Selection among sheets that contain tellurium by interlayer binding energy

This memo records a search among 14 sheets that contain tellurium for an interlayer binding energy of 0.31 J/m² within 0.01 J/m², calculating one candidate at a time with PBE+D3(BJ) in VASP 6.6.1. Layer spacing for each candidate, from earlier calculations:

```
candidate,form,layer spacing (Å)
Sb2TeSeS,"parallel, Te over Se",9.526
In2Te3,"parallel, Te over Te",10.767
ScSbTeSe2,"turned 180°, Te over Se",10.390
HfTeS,"parallel, S over a hollow",6.569
PtTeSe,"turned 180°, Te over Se",6.431
InSbTe3,"turned 180°, Te over Sb",10.010
HfTe2,"parallel, Te over Te",7.370
InSbTe2Se,"parallel, Te over In",9.773
Pt2TeS,"turned 180°, S over Te",6.710
Bi2Te3,"parallel, Te over Te",11.321
GaSbTeSe2,"parallel, Se over Te",10.186
SbAsTeSe2,"turned 180°, Se over Se",10.459
Al2TeSe,"parallel, Se over Al",8.312
SnTeSe,"parallel, Te over Sn",6.340
```

Among sheets that contain tellurium, layer spacing and interlayer binding energy mostly move in opposite directions in earlier results: a larger layer spacing goes with a lower interlayer binding energy. The search uses this.

1. First run: SnTeSe, giving 0.37 J/m².
2. The last value is too high. Moving to a larger layer spacing, the next candidate is HfTe2, with 7.370 Å. It gives 0.30 J/m².

This crystal is the one sought. The search is complete.